Here we want to know what pressure brings the density of TiNiSn (half-Heusler) to 7.444 g/cm³, within a tolerance of 0.020 g/cm³. Each step is a calculation with PBEsol using CP2K 2026.2. Before you choose, check which settings are available. The calculations exist only for 0, 2.5, 5 and 7.5 GPa.

Our first try is at 0 GPa, and it gives 7.194 g/cm³. So far the value is too low. Since pressure raises the density, the next setting should lie on the side this points to, so we try 5 GPa. It gives 7.451 g/cm³. Since this lies within the tolerance, no further runs are needed.